**Search for a transverse speed of sound target among crystals of space group F-43m**

The task is to find, among 11 crystals of space group F-43m, one with a transverse speed of sound within 0.10 km/s of 5.41 km/s. Each candidate requires a separate PET-OMAD-S calculation in UPET. The mean atomic mass of each candidate is already known and is listed below.

| candidate | mean atomic mass (u) |
|---|---|
| TiAlIrRu | 92.0 |
| Li2ZnGe | 38.0 |
| TiTaRuW | 128.4 |
| ScZnAlPd | 60.9 |
| TiSi5N8 | 21.5 |
| TiTaAlW | 109.9 |
| NbVMo2 | 83.9 |
| GaAgPtRu | 118.4 |
| Li2GaIr | 69.0 |
| Li2AlPt | 59.0 |
| Si7PbC8 | 31.2 |

For crystals of space group F-43m, earlier results indicate that the transverse speed of sound is mostly lower where the mean atomic mass is higher. The search uses this as a guide.

Run 1: ScZnAlPd, 2.36 km/s. The value is below the target, which calls for a lower mean atomic mass. TiSi5N8, at 21.5 u, gives 6.14 km/s. From a straight line through the two latest results, the mean atomic mass sought is about 29.1 u, so Si7PbC8, whose mean atomic mass of 31.2 u is nearest among those remaining, is calculated next. It gives 5.44 km/s. With this result the crystal matches the target of 5.41 km/s within the tolerance, and the search stops.